Setting the volume per atom of SiC (zinc blende) by share of C replaced by Ge

The target is a volume per atom of 22.1 Å³ for SiC (zinc blende), within 0.6 Å³. To find the share of C replaced by Ge that gives it, runs with MACE-MPA-0 in MACE were made. At present, runs can be set up at 0, 25, 75 and 100 % only.

The search begins at 0 %, which gives 10.6 Å³. Because the opening run already used the outermost setting and came out too low, the search could move in one direction only. The next run used 75 %, with the result 18.3 Å³. Since the last step did not go far enough, 100 % is tried next, giving 21.7 Å³. The target of 22.1 Å³ is met within the tolerance, and no further runs are needed.